The question is which of 10 films that contain oxygen has an ionisation energy of 5.55 eV, within 0.10 eV. I calculate the ionisation energy with PBE in the unnamed code, one candidate at a time. From earlier calculations, the candidates have the following values of mean nearest-neighbour distance.

```
candidate	crystal structure	film	mean nearest-neighbour distance (Å)
NaLaO2(110)	I4_1/amd	8.5 Å	2.30
Zn3GeO4(11-20)	R3m	8.5 Å	1.91
Al2O3(10-11)	R-3c	9.9 Å	1.81
NaNbO3(10-11)	–	9 Å, O at the surface	1.97
ZnSiO3(100)	C2/m	14.9 Å	1.80
NaLaSeO(11-20)	R3m	12.0 Å	2.46
Mg4Zn3O7(100)	C2/m	9.5 Å	2.04
GeO2(110)	rutile	15.9 Å	1.88
Sr2TiSnO6(100)	I4/m	5.6 Å	2.02
TiNiO3(0001)	R-3	9.2 Å	1.87
```

Among films that contain oxygen, a larger mean nearest-neighbour distance mostly goes with a lower ionisation energy, according to earlier results. That guides which candidate I try.

1. First comes NaLaO2(110). Its ionisation energy is 3.38 eV.
2. Since the result lies below the target, I pick Zn3GeO4(11-20), whose mean nearest-neighbour distance is smaller at 1.91 Å. It gives 5.52 eV.

It falls within the tolerance, so this crystal is the one, found after two runs.